The question is which strain along [0001] under uniaxial stress gives HgCdTe2 (R3m) a density of 6.77 g/cm³, with a tolerance of 0.01 g/cm³. PBEsol calculations in VASP settle it. The choice is limited to 0, +1.5, +3 and +4.5 %, since calculations are possible at these settings and at no others.

The search begins at +1.5 %, with a result of 6.81 g/cm³.

It is known that stretching a crystal usually lowers its density. Because the current value is too high, the next run used +3 % and obtained 6.77 g/cm³.

Since the result is within the tolerance, the search ends.